### Selection of a crystal with a given estimated Vickers hardness from crystals that contain silicon

Objective: identify which of 12 crystals that contain silicon has an estimated Vickers hardness of 4.1 GPa, within 0.5 GPa. The estimated Vickers hardness is calculated for one candidate at a time with PET-OMat-S in UPET 0.3.1.

Values of volume per atom for all candidates are available from earlier calculations and are given in the table.

| candidate | structure | volume per atom (Å³) |
|---|---|---|
| Si3Ge8C | Pm | 20.5 |
| Si8GeSnC2 | Cm | 17.7 |
| Si5GeC4 | Imm2 | 12.1 |
| Si14GeSn | Cm | 21.4 |
| Si7Sn | Amm2 | 22.1 |
| Si8GeSn3 | P31m | 24.3 |
| Si3Ge5Sn2 | Cm | 24.8 |
| Si9Sn | I-4 | 21.6 |
| Si5Ge7 | Cm | 22.2 |
| SiSn | wurtzite | 28.0 |
| Si2GeSn5 | Cm | 30.6 |
| Si3N4 | P6_3/m | 10.6 |

Selection rule, valid for crystals that contain silicon: a larger volume per atom mostly indicates a lower estimated Vickers hardness, according to earlier results.

Run 1, Si3Ge8C: 7.3 GPa.

To lower the result, Si8GeSn3 is chosen, whose volume per atom is larger (24.3 Å³). Its value is 6.2 GPa.

Above target. Selecting a larger volume per atom: SiSn, volume per atom 28.0 Å³, result 5.2 GPa.

Since the value exceeds the target, the search moves to a larger volume per atom. Si2GeSn5, at 30.6 Å³, gives 4.2 GPa.

This crystal meets the criterion, which concludes the search.